Which pressure gives Al2Cu (antifluorite) the wanted volume per atom

Calculations with PBEsol in Quantum ESPRESSO 7.5 determine at which pressure the volume per atom of Al2Cu (antifluorite) reaches 14.930 Å³, to within 0.100 Å³. Calculations are available only at 0, 5, 10 and 20 GPa.

The search starts at 0 GPa, which gives 15.617 Å³.

The value so far is too high. Since pressure lowers the volume per atom, the next run uses 10 GPa, which gives 14.408 Å³.

Drawing a straight line through the last two points puts the target near 5.7 GPa. At 5 GPa, the nearest available setting, the value is 14.938 Å³.

The result lies close enough to 14.930 Å³, within the tolerance, and the search is complete.